The task is to find the share of Sn replaced by Pb at which the volume per atom of Si8GeSn3 (Cm) reaches 25.744 Å³, within 0.060 Å³, using PBE calculations in SIESTA 5.4.2. Runs are possible at 0, 33.3, 66.7 and 100 % only, so the answer has to be one of these settings.

A first run is made at 66.7 % and gives 25.331 Å³. A second run at 100 % is needed, because the value is too low and one point alone does not show the direction. It gives 25.759 Å³. With this value inside the tolerance, the search stops after two runs.